At which biaxial strain in the (0001) plane does the minimum direct gap of Zn3HgS4 (P3m1) come to 0.801 eV, within 0.004 eV? We answered this with PBEsol calculations in the unnamed code. Only -2, -1, 0, +1 and +2 % are available as settings for the runs.

The run at 0 % gives 0.826 eV. The value exceeds the target. A second run at +2 % gives 0.844 eV. A straight line through the last two runs points to about -2.8 %. The run at -2 %, the nearest setting, gives 0.760 eV. The target lies between the results at -2 % and 0 %. The next run is at -1 %, between the two. It gives 0.800 eV. This meets the target within the tolerance. The search required four runs. From interpolation between the runs, we estimate that 0.801 eV is met exactly at about -0.96 %.